For GaAs (wurtzite), the pressure was varied to bring the lattice parameter a to 3.9214 Å, within 0.0050 Å. Each run was a PBEsol+D3(BJ) calculation in GPAW 26.7.0. The only settings at which runs could be carried out were 0, 1.5, 3, 4.5 and 6 GPa.

The first run, at 1.5 GPa, gave 3.9472 Å. At this point the value was too high. From physics, pressure usually shortens the lattice parameters. Following this, 3 GPa was run next and gave 3.9240 Å. This met the target of 3.9214 Å within the tolerance, so the search was complete.